For ZrWBi2O8 (C2), the biaxial strain in the (010) plane is varied until the effective hole mass lies within 0.010 mₑ of 0.652 mₑ. The effective hole mass at each setting is calculated with PBEsol in VASP 6.6.1. Runs are available only at -2.4, -1.2, 0, +1.2 and +2.4 %.

The first run, at -2.4 %, gives 0.622 mₑ. The starting run, at the edge of the range, returned a value below the target. This leaves settings on a single side. The run with -1.2 % follows and yields 0.651 mₑ. This is within the tolerance, and the search ends.